The question addressed here was at which biaxial strain in the (001) plane the density of Al4Co2NiIr (Pmmm) would equal 8.192 g/cm³ to within 0.006 g/cm³. It was answered with MACE-MPA-0 calculations in MACE. The grid of settings comprised -2.25, -1.5, -0.75 and 0 % only.

The first run, at -1.5 %, gave 8.154 g/cm³. The run so far had given a value that was too low. The next setting, -2.25 %, was taken on the side indicated because stretching a crystal usually lowers its density. It yielded 8.188 g/cm³. This agreed with the target of 8.192 g/cm³ within the tolerance, and no more runs were needed after two runs.